Tuning the band gap of MgGeO3 (R-3) by pressure

To determine the pressure that gives MgGeO3 (R-3) a band gap of 6.541 eV (within 0.020 eV), I performed calculations with PBE0@PBE in GPAW. The crystal structures used here had previously been relaxed with PBEsol. The available data are limited to the settings 0, 1.5, 3 and 6 GPa.

The first run, at 0 GPa, gives 6.492 eV. I began at one end of the range of settings, and the result there was too low. All remaining candidates lie on the opposite side, so the second run uses 3 GPa. It gives 6.665 eV. A linear estimate from the last two results places the target near 0.8 GPa. I therefore ran at 1.5 GPa, the closest setting available, which gives 6.579 eV. The search ends without a setting that satisfies the tolerance. I find the target of 6.541 eV enclosed by the results of the neighbouring settings 0 GPa and 1.5 GPa, yet both miss it by too much. The closest result is 6.579 eV, for 1.5 GPa. Interpolating linearly between the two, I estimate that the target would be reached at about 0.8 GPa.